This section determines the strain along [0001] under uniaxial stress at which Ba3AsPO8 (R3m) attains a mean nearest-neighbour distance of 1.883 Å, with a tolerance of 0.001 Å. All runs use PBE in VASP 6.6.1. Runs are possible at 0, +1.5, +3 and +4.5 % and at no other setting.

A first calculation at 0 % gives 1.876 Å. At this stage the value is too low. Because stretching a crystal usually moves its atoms apart, the search moves to +1.5 %. The result is 1.883 Å. The result falls within the tolerance around the target. The search is complete after two runs.